The question addressed here is which of 17 crystals of space group C2 reaches a shear modulus of 33.6 GPa, with a tolerance of 4.0 GPa. It is answered by calculating the shear modulus with PET-OMat-S in UPET, candidate by candidate.

The following table lists the volume per atom of the candidates, taken from previous calculations.

```
candidate    volume per atom (Å³)
Zr4Si7Ge                     17.0
Fe3Ni3C2                      9.9
AlGaIn2BSb5                  29.8
Ga2Cu2SeS3                   19.9
Al3Cu2Ag                     14.7
WSiGe2O8                     17.3
Sn9Pb                        29.0
Ba4Si5Ge3                    27.0
Al3GaRu2                     14.1
AlIn3Ag4Te8                  34.1
InCuSeS                      23.6
Sc3Al2InN6                   10.8
TiTa3Si6Ge2                  15.0
Zn4Te2SeS                    25.6
CaMgHN                       13.4
VCoNi3Mo                     11.8
Ni5PdC2                      10.4
```

For crystals of space group C2, previous results show a tendency for the shear modulus to be lower where the volume per atom is larger. This is used to guide the search. The first candidate is CaMgHN, whose shear modulus comes out as 50.8 GPa. With the value too high, Zr4Si7Ge is chosen next for its larger volume per atom of 17.0 Å³. The calculation returns 80.7 GPa. The calculation for Zr4Si7Ge does not follow the rule of thumb, as the result moves away from the target. Other factors besides the volume per atom therefore play a part, and further candidates are examined. With the value too high, Zn4Te2SeS is chosen next for its larger volume per atom of 25.6 Å³. The calculation returns 24.6 GPa. A straight line through the last two results puts the target at a volume per atom of about 24.2 Å³. Among the remaining candidates, InCuSeS comes nearest, with 23.6 Å³, and it gives 19.9 GPa. For InCuSeS the value moved in the wrong direction. This indicates that the volume per atom does not fully determine the result, and the search goes on. With the value too low, Ga2Cu2SeS3 is chosen next for its smaller volume per atom of 19.9 Å³. The calculation returns 33.5 GPa. The result is within the tolerance, and the search ends with this crystal.